This search targets a mean nearest-neighbour distance of 2.495 Å, within 0.004 Å, for InAgSe2 (I-42d). The variable is the share of In replaced by Al, and PET-OMat-S calculations in UPET supply each value. Only the settings 0, 25, 50, 75 and 100 % enter the calculations, so the answer must come from among them.

The first run, at 25 %, gives 2.580 Å. This is too high, and a single run does not show which way to go, so a second run follows at 50 %. It gives 2.517 Å.

The direction is right, but the step falls short. At 100 %, further along, we obtain 2.487 Å. The two most recent runs define a straight line that meets the target at about 87 %. The run at 75 %, the nearest available setting, gives 2.497 Å. This is within the tolerance of the target value, so the search ends.